## Dependence of the minimum optical phonon frequency of V2CN (P4/mmm) on biaxial strain in the (110) plane, with a search for a set value

At which biaxial strain in the (110) plane the minimum optical phonon frequency of V2CN (P4/mmm) reaches 189.15 cm⁻¹, within 2.00 cm⁻¹, is determined below by a series of LDA calculations in SIESTA 5.4.2. The available runs are restricted to the settings -2.4, -1.6, -0.8 and 0 %.

The search starts at 0 %, where the result is 215.38 cm⁻¹. Because the initial run was made at the extreme setting and its value was too high, the search could continue in one direction only. At −0.8 % the value is 204.22 cm⁻¹. From the last two runs, a linear estimate puts the target at approximately −1.88 %. The next run is therefore at −1.6 %, the nearest setting available, and gives 188.93 cm⁻¹. This meets the target within the tolerance, and the search is concluded.